Which strain along [0001] under uniaxial stress gives ZnSiO3 (R32) a minimum direct gap of 5.759 eV, within 0.020 eV? This is determined with HSE06@PBE in GPAW. The structures used here were relaxed with PBEsol in advance. No settings other than -3, -2, -1 and 0 % are available for runs.

A first run at 0 % yields 5.713 eV.

Run one, at the limit of the range, gave too low a value, which leaves the settings on one side. Of these, -1 % is next and yields 5.789 eV.

No available setting gives 5.759 eV within the tolerance. It falls between the results for -1 % and 0 %, and the closer of these is -1 %, with 5.789 eV. Linear interpolation suggests about -0.6 %.